### Screening crystals that contain oxygen by band gap

We search 11 crystals that contain oxygen for a band gap of 5.40 eV, within 0.20 eV, calculating one candidate at a time with PBE+D3(BJ) in Quantum ESPRESSO.

From earlier calculations, each candidate has the following mean nearest-neighbour distance:

```
candidate          mean nearest-neighbour distance (Å)
RbClO3 (R3m)                                      1.82
In2Cd2O5 (P-3m1)                                  2.24
AlCuO2 (P4/mmm)                                   1.96
H2O (P4_2nm)                                      1.00
CdCu2SiO4 (P-3m1)                                 2.00
LiPH2O2 (C2/m)                                    1.54
Mg4H2O5 (P-3m1)                                   1.69
Ba2TeO (P3m1)                                     2.76
Ba3PbO (Pm-3m)                                    2.96
Sb2AsPO8 (Pm)                                     1.69
HgBiO2 (P4mm)                                     2.29
```

Earlier results on crystals that contain oxygen point to a trend: where the mean nearest-neighbour distance is larger, the band gap is mostly smaller. This trend guides the choice.

The first candidate is CdCu2SiO4. It gives 0.00 eV. Too low. A smaller mean nearest-neighbour distance should help, so we try H2O (1.00 Å) and get 5.40 eV. The result lies within the tolerance of the target, which makes this the crystal we seek.